# Target minimum direct gap: a search over sheets that contain hafnium

The aim is to find, among 13 sheets that contain hafnium, one with a minimum direct gap of 1.0 eV ± 0.1 eV. Candidates are calculated one by one with PBE in CP2K.

Earlier calculations give the mean nearest-neighbour distance for each candidate. These values are listed below.

```
candidate   mean nearest-neighbour distance (Å)
Hf4TeSe4S3                               2.6152
Hf2TiSe3S3                               2.5217
HfSnS4                                   2.5657
Hf2IBrN2                                 2.4147
HfS3                                     2.3410
HfSn3Se4S4                               2.6470
Hf2BrN2Cl                                2.3531
Hf2SeS3                                  2.5654
Zr2HfSe6                                 2.6924
HfTiSe4                                  2.6085
Hf4BrN4Cl3                               2.2923
Hf2Se3S                                  2.6101
ZrHf2Se6                                 2.6803
```

For sheets that contain hafnium, a larger mean nearest-neighbour distance mostly goes with a smaller minimum direct gap. The choice of candidate follows this. First candidate: HfSn3Se4S4. Result: 0.8 eV. Too low. Next is Hf2Se3S, whose mean nearest-neighbour distance is smaller at 2.6101 Å. The result is 0.8 eV. The result falls short of the target. We move to HfSnS4, with a smaller mean nearest-neighbour distance of 2.5657 Å, and get 0.9 eV. This meets the target of 1.0 eV. The search ends here.